For InGaZnO4 (R3m), the question is which strain along [1-100] under uniaxial stress yields a volume per atom of 12.150 Å³ within 0.006 Å³. Calculations with PBE, carried out in VASP, provide the answer. No settings other than -1.5, -0.75, 0, +0.75 and +1.5 % were considered in the runs.

At 0 %, the initial run returns 12.180 Å³. The current value is too high, and the physics offers a clear guide here: stretching a crystal usually gives it more volume. Following this, the search turns to -1.5 %, where the value is 12.121 Å³. Fitting a straight line to the last two results gives an estimate of about -0.76 %. The nearest available choice is -0.75 %, where the calculation returns 12.151 Å³. That result is close enough to the target, so no further runs are needed. In total the search took three runs.

The following table summarizes each of the runs described above, in order of execution.

```
strain (%)	volume per atom (Å³)
0	12.180
-1.5	12.121
-0.75	12.151
```